It is asked which of 12 crystals of three elements has a minimum direct gap of 2.0 eV, within 0.1 eV. The minimum direct gap is calculated with HSEsol in VASP for one candidate at a time. Prior to these calculations, the structures had been relaxed with PBEsol. The candidates are listed below together with their mean atomic mass, which is already known.

```
candidate     structure  mean atomic mass (u)
Ca3BiAs           Pm-3m                 80.83
TaVO5                Pm                 44.56
LaYO3             P-6m2                 55.16
Mg3SeS2           I-4m2                 36.00
ScAgO2         P6_3/mmc                 46.21
YAlN2                Pm                 35.98
ZrCoSb     half-Heusler                 90.64
BaSnO2             P4mm                 72.01
SiGeSn2             R3m                 84.53
NbAlO4            P-4m2                 30.65
Si3GeC4            P3m1                 25.62
YCuO2              R-3m                 46.11
```

Earlier results for crystals of three elements show that those with a higher mean atomic mass mostly have a smaller minimum direct gap. This is used to guide the choice of candidates.

As the first candidate, ScAgO2 is taken. Its minimum direct gap comes out as 4.2 eV. A crystal with a higher mean atomic mass is needed because the last value is too high. The choice falls on Ca3BiAs (mean atomic mass 80.83 u), which gives 0.4 eV. If the last two results are joined by a straight line, the target corresponds to a mean atomic mass of about 66.25 u. Among the remaining crystals, BaSnO2, at 72.01 u, lies nearest. It yields 2.0 eV. The target of 2.0 eV is met within the tolerance, and the search among the crystals ends here.